Pressure as a handle on the lattice parameter a of Ba2ZrTiO6 (Fm-3m)

Task: find the pressure at which the lattice parameter a of Ba2ZrTiO6 (Fm-3m) reaches 8.0741 Å, within 0.0070 Å. Each trial is a PET-MAD-S 1.6 calculation in UPET. You may choose from 0, 2.5, 5, 7.5 and 10 GPa, and no other settings are possible.

We start at 0 GPa and obtain 8.1884 Å. So far the result is too high, and it is known that pressure usually shortens the lattice parameters. The search therefore continues with 5 GPa and obtains 8.1091 Å. From a linear estimate based on the last two runs, the target lies near 7.2 GPa. The closest setting we can use is 7.5 GPa, giving 8.0732 Å. That is close enough to 8.0741 Å to lie within the tolerance, so the search stops after three runs.

For reference, here are the runs just described, listed in the order in which they were done.

```
pressure (GPa),a (Å)
0,8.1884
5,8.1091
7.5,8.0732
```